Finding a target mean nearest-neighbour distance among crystals that contain strontium

We search among 16 crystals that contain strontium for one whose mean nearest-neighbour distance equals 2.98 Å to within 0.03 Å. Each candidate is calculated in turn, using AM05 in VASP.

The following table gives the known mean atomic mass of each candidate.

```
candidate	mean atomic mass (u)
Sr2TaGaO6 (Fm-3m)	52.19
Sr2HfSnO6 (C2/m)	56.84
BaSrCa2Nb2O9 (P-3m1)	42.33
Sr2HfSnO6 (I4/m)	56.84
SrTiFe2O6 (R32)	34.32
Sr2TaInO6 (Fm-3m)	56.70
Sr3Ti2O7 (I4/mmm)	39.22
SrNbSeO2 (P4/mmm)	58.30
SrCd2Sb2 (P-3m1)	111.19
SrCd2P2 (P-3m1)	74.88
Sr2TiSnO6 (I4/m)	43.78
SrCd2As2 (P-3m1)	92.46
Sr2NiCuSb2 (P-6m2)	90.17
Sr2ZrTiO6 (I4/m)	41.03
SrTiO3 (P4mm)	36.70
Sr2ZrHfO6 (P4/mmm)	54.09
```

Earlier results for crystals that contain strontium show that those with a higher mean atomic mass mostly have a larger mean nearest-neighbour distance as well. This trend guides the choice of which candidate to try next.

We start with BaSrCa2Nb2O9, for which the calculation gives 2.11 Å. That result is too low, so a crystal with a higher mean atomic mass comes next: SrCd2Sb2, whose mean atomic mass is 111.19 u. It gives 2.97 Å. Because this result meets the target of 2.98 Å within the tolerance, this crystal is the one the search was after.